At which biaxial strain in the (110) plane does ZnSnP2 (I-42d) have a volume per atom of 22.59 Å³? A deviation of up to 0.05 Å³ is accepted. The search uses PBEsol calculations run in VASP 6.6.1. Runs are possible only at the following settings: 0, +1, +2 and +3 %.

Run 1: 0 %. Result: 22.30 Å³.

The last result was too low. It follows from physics that stretching a crystal usually gives it more volume. The search accordingly proceeds to +2 %. The run gives 22.94 Å³.

A straight line through the last two runs reaches the target at about +0.9 %. The nearest available setting is +1 %. It gives 22.61 Å³.

The target of 22.59 Å³ is met within the tolerance. The search stops here.